# A prescribed lattice parameter c for HgSnPb2 (Cm) and the pressure required to reach it

The following question is considered: at which pressure is a lattice parameter c of 10.704 Å obtained for HgSnPb2 (Cm), within 0.020 Å? It is answered by calculations with PBEsol in the unnamed code. The settings open to calculation are restricted to 0, 1.5, 3, 4.5 and 6 GPa.

The first run, at 6 GPa, gives 10.465 Å.

The value obtained so far is too low. Since pressure usually shortens the lattice parameters, the next run is made at 4.5 GPa, which gives 10.528 Å.

A straight line drawn through the last two points meets the target at about 0.3 GPa. The next run is carried out at the nearest available setting, 0 GPa, with the result 10.793 Å.

From a straight line through the two most recent results, the target is expected at about 1.5 GPa. At 1.5 GPa, the closest setting available, 10.691 Å is obtained.

This value lies within the tolerance of the target, so the search is concluded after four runs.